The question is which of 13 crystals that contain iodine reaches a density of 6.57 g/cm³, give or take 0.20 g/cm³. Each candidate gets its own PBE calculation in VASP.

What we do know up front is the mean atomic mass of every candidate:

<table>
<tr><th>candidate</th><th>mean atomic mass (u)</th></tr>
<tr><td>PtICl (P-6m2)</td><td>119.1</td></tr>
<tr><td>Ga3I2 (P-6m2)</td><td>92.6</td></tr>
<tr><td>NaBI4 (P4/mmm)</td><td>90.2</td></tr>
<tr><td>AgSn2SeI3 (P4mm)</td><td>115.0</td></tr>
<tr><td>GeI (rock salt)</td><td>99.8</td></tr>
<tr><td>NaCaI3 (cubic perovskite)</td><td>88.8</td></tr>
<tr><td>Tl3ICl2 (P3m1)</td><td>135.2</td></tr>
<tr><td>Pt3I2 (P-3m1)</td><td>167.8</td></tr>
<tr><td>YSbI6 (Cmmm)</td><td>121.5</td></tr>
<tr><td>BeI (CsCl type)</td><td>68.0</td></tr>
<tr><td>CuI (rock salt)</td><td>95.2</td></tr>
<tr><td>TaI3 (ReO3 type)</td><td>140.4</td></tr>
<tr><td>KPrI4 (F-43m)</td><td>114.6</td></tr>
</table>

Looking at earlier results for crystals that contain iodine, we see that a higher mean atomic mass usually comes with a higher density. That tells us where to look.

Starting with Pt3I2, the result is 12.68 g/cm³. Too high. Next is CuI, whose mean atomic mass is lower at 95.2 u, and it gives 6.68 g/cm³. This one meets the target of 6.57 g/cm³ within the tolerance, which makes it the crystal we were after.